### Finding the thickness of a film with (010) faces that gives Al2CoPt (Pmc2_1) a chosen surface energy

Here the task is to find the thickness of a film with (010) faces that brings the surface energy of Al2CoPt (Pmc2_1) to 2.166 J/m², with a tolerance of 0.003 J/m². The runs are done with PBEsol in GPAW. My calculations are limited to the following settings: 5.2, 10.3, 15.5 and 20.6 Å.

At 20.6 Å I obtain 2.174 J/m². My first run used a setting at one end of the range, and the value came out too high. That leaves settings on one side only, so I try 15.5 Å next, which gives 2.172 J/m². Right direction, too small a step. Moving on to 10.3 Å, I find 2.164 J/m². The result lies within the tolerance of the target, so I am done after three runs.